Finding a crystal with a chosen density among crystals of space group Fmm2

Which of 10 crystals of space group Fmm2 had a density of 11.38 g/cm³, within 0.20 g/cm³? To find out, we calculated the density of one candidate at a time, using EAM in LAMMPS 22 Jul 2025.

For every candidate, the mean atomic mass was known in advance. It is given in the table below.

| candidate | mean atomic mass (u) |
|---|---|
| Ru | 101.07 |
| TaW2Mo2 | 148.11 |
| Ni3Au2Pd2Pt | 122.24 |
| Fe4Co6NiPt | 69.23 |
| Ta2W2Mo | 165.11 |
| Fe2CoNi2Pt3 | 109.16 |
| Ag3W4 | 151.28 |
| TaW3Mo | 165.68 |
| CoNi12PdPt2 | 78.74 |
| Fe2Co3Ni2Pt | 75.12 |

From earlier results we knew that, for crystals of space group Fmm2, the density mostly rose with the mean atomic mass. So when we needed a higher density, we looked at candidates with a higher mean atomic mass.

1. As the first candidate we took Ru. The result was 12.52 g/cm³.
2. The result was above the target. We therefore picked CoNi12PdPt2, with a lower mean atomic mass of 78.74 u, and got 11.44 g/cm³.

The value lay within the tolerance, so this crystal was the one, and the search was complete after two runs.